Among 11 single layers, a crystal with an electron affinity of 2.5 eV, within 0.1 eV, was sought. The electron affinity was calculated for one candidate at a time with rev-vdW-DF2 in VASP.

The band gap of each candidate, taken from earlier calculations, is listed below.

```
candidate   band gap (eV)
CrBr3               1.539
PbSeO3              3.622
BaSn2PbF8           4.260
Ge3Sb2O9            3.973
SnPbBr4             2.274
GeSnSe4             0.189
Hf2TiSe3S3          0.177
HfSnS4              0.268
GaInS3              1.970
Hg2MoO4             2.278
Zn3CdCl8            4.182
```

Within single layers, earlier results link a larger band gap to a smaller electron affinity in most cases. The candidates were chosen on this basis. Starting with GeSnSe4, the electron affinity comes out as 5.7 eV. To lower the result, a candidate with a larger band gap was selected: PbSeO3, with 3.622 eV. It gives 2.5 eV. The result matches the target of 2.5 eV within the tolerance, so this is the crystal sought.